The task is to find the pressure that brings the volume per atom of PbSe (rock salt) to 27.281 Å³. A deviation of up to 0.090 Å³ is accepted. We use r2SCAN+rVV10 in VASP. The available settings are 0, 1, 2 and 4 GPa. No others can be used.

A first run at 0 GPa gives 29.037 Å³. The value so far is too high. It is known that pressure lowers the volume per atom. The next run therefore used 1 GPa and gave 28.526 Å³. Drawing a straight line through the last two results gives about 3.4 GPa. The run at 4 GPa, the nearest setting, yields 27.230 Å³. The result lies within the tolerance. No further runs are needed.